# Searching crystals of space group Cm that contain nitrogen for a target bulk modulus

The task: find one of 12 crystals of space group Cm that contain nitrogen whose bulk modulus is 108.4 GPa, within 6.0 GPa. We calculate candidates one by one with PBEsol in VASP 6.6.1. For each candidate, earlier calculations provide the formation energy. We list these values below.

| candidate | formation energy (eV/atom) |
|---|---|
| GaBAsN | -0.208 |
| In4N3Cl3 | -0.166 |
| YSc2AlN4 | -1.736 |
| BaSrHN | -0.650 |
| Al2GaPN2 | -0.787 |
| AlGa2P2N | -0.464 |
| YScC3N6 | -0.805 |
| Al4As2PN | -0.502 |
| ScAl3N4 | -1.508 |
| YAl2GaN4 | -1.140 |
| Al2GaSb2N | -0.219 |
| AlGa2B3N6 | -0.760 |

For crystals of space group Cm that contain nitrogen, earlier results link the two properties: when the formation energy is higher, the bulk modulus is mostly lower. We choose candidates with this in mind.

First we calculate ScAl3N4. We get 180.7 GPa. We need a lower value, so we move to a higher formation energy. YScC3N6 has -0.805 eV/atom and gives 115.2 GPa. The last two results give a linear estimate: a formation energy of about -0.732 eV/atom. We take AlGa2B3N6, at -0.760 eV/atom, as the nearest remaining candidate. It gives 248.0 GPa. Against expectation, AlGa2B3N6 takes us further from the target. Other factors besides the formation energy matter. We keep searching. We need a lower value, so we move to a higher formation energy. In4N3Cl3 has -0.166 eV/atom and gives 39.6 GPa. The linear estimate gives a formation energy of about -0.362 eV/atom. Of the crystals left, AlGa2P2N lies nearest, at -0.464 eV/atom. We get 105.3 GPa. This is the crystal we are looking for, so the search ends.